# Searching crystals that contain boron for a wanted quasiparticle mass enhancement

This entry searches 12 crystals that contain boron for one with a quasiparticle mass enhancement of 1.46, allowing 0.08. I calculate candidates in turn with PBEsol+DMFT, using w2dynamics. All structures had first been relaxed using PBEsol. The DMFT results are for the paramagnetic state at 600 K. Earlier calculations already give the maximum lasting d-shell moment for every candidate. These values are collected in the following table.

```
candidate	max. lasting moment of a d shell (μB)
Mn3B4 (Immm)	1.19
MnCrB2 (P2/c)	0.66
Co5B2 (C2/c)	0.51
CrB (I4_1/amd)	0.16
Fe6SiGeB (P-6)	1.51
Mn5B2 (C2/c)	0.86
Fe5B2 (C2/c)	1.18
Mn2B (I4/mcm)	0.35
Fe6Si2B (P-62m)	1.42
Fe2B (I4/mcm)	0.86
VB (Cmcm)	0.05
MnB (I4_1/amd)	1.10
```

Among crystals that contain boron, the maximum lasting d-shell moment and the quasiparticle mass enhancement have mostly risen together in earlier results: where the maximum lasting d-shell moment is larger, the quasiparticle mass enhancement is usually larger. The search uses this as a guide.

Starting with Mn3B4, the quasiparticle mass enhancement is 3.00.

Too high, so I pick CrB, whose maximum lasting d-shell moment is smaller at 0.16 μB. Its result is 1.23.

A straight line through the last two results puts the target at a maximum lasting d-shell moment of about 0.29 μB. Of those left, Mn2B comes nearest (0.35 μB). It gives 1.46.

This is the crystal that was looked for, so the search ends here.